The task is to find, among 13 crystals that contain phosphorus, one whose maximum zone-centre phonon frequency without LO shift equals 412.79 cm⁻¹ within 50.00 cm⁻¹. Each candidate is calculated in turn with VASP at the PBE+D3(BJ) level.

In the following table, the mean nearest-neighbour distance known from earlier calculations is shown for each candidate.

```
candidate	structure	mean nearest-neighbour distance (Å)
In2PBr	R3m	2.71
AlPS4	I222	2.10
WP2	I4/mmm	2.58
Al4As3P	Cm	2.41
B4PN3	Pmm2	1.51
ZnHgPI	P3m1	2.55
TaPF8	Cmmm	1.85
B4PN3	P-6m2	1.57
LuTlPI	R3m	2.86
Mg2PCl	R3m	2.45
AlB2PN2	Cm	1.59
Cd2PI	R3m	2.60
SbAsP2	P1	2.43
```

Earlier results for crystals that contain phosphorus show that a larger mean nearest-neighbour distance mostly goes with a lower maximum zone-centre phonon frequency without LO shift. This is used to guide the choice of candidates. The first crystal calculated is Cd2PI, with a maximum zone-centre phonon frequency without LO shift of 297.21 cm⁻¹. Since the result is too low, a smaller mean nearest-neighbour distance is required. The candidate Mg2PCl (2.45 Å) gives 405.87 cm⁻¹. The crystal looked for is thus identified, its result matching the target of 412.79 cm⁻¹.